# Target minimum direct gap among crystals that contain selenium

The question here is which of the 15 crystals that contain selenium comes to a minimum direct gap of 0.909 eV, to within 0.070 eV. Calculations are done one candidate at a time, with PBEsol+D3 in GPAW. Geometry relaxation was done separately with r2SCAN+D3(BJ), and the resulting structures were used as they stood. For reference, the mean atomic mass of every candidate is given below.

| candidate | mean atomic mass (u) |
|---|---|
| In4Te2SeS (Cm) | 103 |
| GaInSe2 (P3m1) | 86 |
| In4SeS3 (P1) | 79 |
| H16Se2C11 (P-1) | 11 |
| Ga7InSe7S (P3m1) | 74 |
| BeSe (P-3m1) | 44 |
| CuSbP2Se6 (C2) | 72 |
| AuSbP2Se6 (C2) | 85 |
| GaIn5Te3Se3 (Cm) | 105 |
| HgPbSe2 (R3m) | 141 |
| AlSe (P-6m2) | 53 |
| BiSeBr (Pnma) | 123 |
| GaSe (P-6m2) | 74 |
| In8Se5S3 (P3m1) | 88 |
| BiSbTe2Se (Cm) | 133 |

The choice was guided by earlier results for crystals that contain selenium: where the mean atomic mass is higher, the minimum direct gap is mostly smaller.

1. The first candidate is HgPbSe2, with a minimum direct gap of 0.778 eV.
2. The value is below the target, so BiSbTe2Se is chosen for its lower mean atomic mass of 133 u. Its result is 0.246 eV.
3. Contrary to the rule of thumb, BiSbTe2Se ended up further from the target. Evidently mean atomic mass is not all that counts. The search goes on. As the result falls short of the target, the next candidate has a lower mean atomic mass. GaIn5Te3Se3 (105 u) yields 0.272 eV.
4. With the result too low, the next choice is GaInSe2, which has a lower mean atomic mass (86 u). The calculation gives 0.394 eV.
5. Too low. Moving to a lower mean atomic mass, the search takes Ga7InSe7S, at 74 u, which returns 0.810 eV.
6. Taking the last two results as points on a straight line places the target at a mean atomic mass near 71 u. With 72 u, CuSbP2Se6 is the nearest remaining candidate. It gives 0.931 eV.

CuSbP2Se6 gives 0.931 eV and so meets the target. In all, six runs were needed.